We look for a crystal among 8 single layers whose effective electron mass is 0.185 mₑ, to within 0.010 mₑ. Each candidate is calculated separately with PBE, using PySCF 2.15.1. We took the crystal structures from an earlier relaxation with PBEsol.

The table below lists the band gap of each candidate, known from earlier calculations.

| candidate | band gap (eV) |
|---|---|
| Ge4TeSeS2 | 0.95 |
| Mo2Se3S | 1.61 |
| W3MoS8 | 1.90 |
| AlGaTl2Te2Se2 | 0.84 |
| AlGaIn2Te2Se2 | 1.26 |
| W3MoTe8 | 1.21 |
| BiSbTe3 | 0.82 |
| Pb4TeSeS2 | 1.19 |

Previous results for single layers suggest a rule we can use here: a larger band gap mostly comes with a larger effective electron mass. We pick candidates accordingly.

The first calculation, for Mo2Se3S, gives 0.592 mₑ. Too high. The next candidate should have a smaller band gap, so we take BiSbTe3, whose band gap is 0.82 eV. Result: 0.094 mₑ. A straight line through the last two results puts the target at a band gap of about 0.96 eV. Of the remaining candidates, Ge4TeSeS2 (0.95 eV) comes nearest. It gives 0.176 mₑ. The search is complete: this is the crystal we were after, found after three runs.